**Identifying a crystal with a specified Debye temperature among crystals that contain antimony**

This section searches 12 crystals that contain antimony for a Debye temperature of 319.0 K, with a tolerance of 4.0 K. The Debye temperature of each candidate is computed in turn with UPET at the PET-MAD-S 1.6+D3(BJ) level. For all candidates the mean atomic mass is known in advance. The values are:

| candidate | mean atomic mass (u) |
|---|---|
| Ga2InSb3 (Imm2) | 103.26 |
| Al5Sb4As (I-4) | 69.69 |
| Ga4SbAs2P (Cm) | 72.68 |
| GaSb (zinc blende) | 95.74 |
| Al4BSb5 (Imm2) | 72.75 |
| AlGaInSb3 (P3m1) | 96.13 |
| Al4SbAs3 (R3m) | 56.81 |
| Ga3In2Sb5 (I-4m2) | 104.76 |
| Al2SbAs (R3m) | 62.66 |
| AlIn3Sb2P2 (C2) | 84.61 |
| Ga3In3Sb2As2P2 (Pmn2_1) | 84.08 |
| Ga2InSb3 (P3m1) | 103.26 |

Among crystals that contain antimony, a higher mean atomic mass has mostly gone together with a lower Debye temperature in earlier results, and the choice was made accordingly. For the first candidate, GaSb, the result is 246.7 K. The result is too low, so a crystal with a lower mean atomic mass is chosen next: Al5Sb4As, with 69.69 u. It gives 294.1 K. Because the result is too low, Al2SbAs is calculated next, as its mean atomic mass of 62.66 u is lower. It gives 315.8 K. Since the result agrees with 319.0 K, this crystal is the one that was looked for.